## Band gap of MgZnO2 (R3m) as a function of pressure

At which pressure does the band gap of MgZnO2 (R3m) come to 1.39 eV, within a tolerance of 0.01 eV? This is established through calculations with PBE using CP2K. Results can be obtained at 0, 2, 4, 6 and 8 GPa, and at no other settings.

The starting point is 0 GPa, which gives 1.35 eV. The search began at the edge of the range of settings, where the computed value proved too low. All remaining candidates lie on a single side, and among them 4 GPa is examined next, with a result of 1.42 eV. A straight line through the last two runs reaches the target at about 2.3 GPa. The nearest available setting is 2 GPa, which gives 1.39 eV. The target is thereby reached within the tolerance, and the search closes after three runs.